Of 12 crystals that contain iron, which reaches a mean nearest-neighbour distance of 2.519 Å, within 0.020 Å? Calculations with PBE in VASP answer this, one candidate at a time. The candidates and their known mean atomic mass are as follows.

```
candidate           mean atomic mass (u)
FeNi2B3 (C2/m)                     34.28
MnFe2Pt3 (P4/mmm)                 125.31
Sr2NbFeO6 (P4/mmm)                 42.00
FeNiB2 (Pmc2_1)                    34.04
Fe3SiSn (R3m)                      62.87
FeCoNi2B4 (Pmm2)                   34.43
Fe2NiOsB4 (Pm)                     50.48
FeCoC2 (Pmc2_1)                    34.70
Fe2Ni9Pt (P4/mmm)                  69.58
FeCo (P2_1/m)                      57.39
Fe4Co (R-3m)                       56.46
LaFe2Ge2 (I4/mmm)                  79.17
```

For crystals that contain iron, earlier results link a higher mean atomic mass to a larger mean nearest-neighbour distance in most cases. The choice follows this rule.

Starting with Fe2Ni9Pt gives a mean nearest-neighbour distance of 2.493 Å.

The value falls short of the target, so the next candidate has a higher mean atomic mass. LaFe2Ge2, at 79.17 u, gives 2.530 Å.

The result is within the tolerance. This crystal is the one sought, found after two runs.